### Selecting from crystals of three elements by volume per atom

The task: find, among 12 crystals of three elements, a crystal whose volume per atom equals 11.887 Å³ to within 0.500 Å³. r2SCAN+D3(BJ)-ATM calculations in the unnamed code handle one candidate at a time.

The table below lists the known mean atomic mass of each candidate.

\begin{tabular}{lr}
\hline
candidate & mean atomic mass (u) \\
\hline
ZrTiN2 (C2) & 41.78 \\
LaAlO3 (R-3c) & 42.78 \\
KAlO2 (P4\_12\_12) & 24.52 \\
NaAlO2 (P4\_12\_12) & 20.49 \\
VSnS4 (P-3m1) & 49.65 \\
InAu2Sn (P-3m1) & 156.87 \\
TiMoSi4 (C2/m) & 42.69 \\
GaAlAs2 (P3m1) & 61.64 \\
Si2SnO6 (C2) & 30.10 \\
ZrTiN2 (Cm) & 41.78 \\
CeSnO4 (P4/mmm) & 53.80 \\
Rb2PtCl6 (Fm-3m) & 64.30 \\
\hline
\end{tabular}

We let earlier results guide the choice: for crystals of three elements, the volume per atom is mostly larger where the mean atomic mass is higher. First we compute Si2SnO6 and find a volume per atom of 13.731 Å³. The result exceeds the target. Next comes NaAlO2, whose mean atomic mass is lower at 20.49 u, and it yields 12.289 Å³. This meets the target 11.887 Å³, so this crystal is the one we look for. The search ends after two runs.